# Which of the crystals that contain mercury has the wanted mean nearest-neighbour distance

The target is a mean nearest-neighbour distance of 2.3714 Å, with a tolerance of 0.0300 Å, among 12 crystals that contain mercury. Each candidate is calculated separately with HSE06 in the unnamed plane-wave code. For each candidate the mean atomic mass is already available, as listed here.

```
candidate     structure  mean atomic mass (u)
Hg4SeS3            Pmm2                 122.2
ZnCd2HgSe4           Cm                 100.8
Li2HgPbTe4        I-42m                 116.5
Zn3CdHg2O6           Cm                  67.1
AlHg2            I4/mmm                 142.7
Li2HgSiSe4          I-4                  69.8
Mg4Cd5HgTe10       C222                 106.8
HgZnTe2            P3m1                 130.3
CdHgO2           P4/mmm                  86.2
HgTe             P3_221                 164.1
CdHgC2N4          P-3m1                  49.1
MgHgO2             R-3m                  64.2
```

Among crystals that contain mercury, a higher mean atomic mass has mostly gone with a larger mean nearest-neighbour distance in earlier results, so the next candidate is chosen accordingly.

The first candidate is HgTe, with a mean nearest-neighbour distance of 2.6949 Å. The result is above the target, so I moved to a crystal with a lower mean atomic mass, namely HgZnTe2 at 130.3 u. It gives 2.7142 Å. HgZnTe2 broke the rule of thumb and moved the result away from the target, so more than the mean atomic mass is involved. The search continues. To bring the value down, the next candidate has a lower mean atomic mass: ZnCd2HgSe4 (100.8 u). The result is 2.5684 Å. A linear estimate from the last two points places the target near a mean atomic mass of 60.9 u. The nearest candidate left is MgHgO2 (64.2 u), which gives 2.0034 Å. Drawing a straight line through the last two results gives a mean atomic mass of roughly 88.0 u. The closest remaining match is CdHgO2 at 86.2 u, with a result of 2.3819 Å. The value is acceptably close to 2.3714 Å, which makes this crystal the answer.